The following question is considered: at which share of S replaced by Se is a band gap of 3.455 eV obtained for LiGaS2 (I-42d), within 0.060 eV? It is answered by calculations with r2SCAN in the unnamed plane-wave code. The settings open to calculation are restricted to 0, 25, 50, 75 and 100 %.

A value of 3.627 eV results from the first run, at 0 %. A value that is too high was obtained in the first run, which used the end point of the range of settings. The remaining settings all lie on one side of it, and 25 % is taken next. It gives 3.351 eV. The target of 3.455 eV lies between the results for the neighbouring settings 0 % and 25 %, but neither result falls within the tolerance. The closest is obtained at 25 %, with 3.351 eV. A linear interpolation between the two results reaches the target at about 16 %.